Calculations with PET-OMat-S in UPET 0.3.1 determine which pressure brings the lattice parameter a of Ti6NbN7 (R-3m) to 2.997 Å, within 0.002 Å. Only the settings 0, 3, 6 and 9 GPa are accessible to the calculations.

Run 1 is made at 0 GPa. Result: 3.019 Å. The current value is too high. Since pressure usually shortens the lattice parameters, the next run moves to 3 GPa, which gives 3.008 Å. Fitting a straight line to the last two results puts the target near 6.0 GPa. The run is made at 6 GPa, the nearest available setting, and gives 2.998 Å. That lies within the tolerance, so no further run is needed. Total: three runs.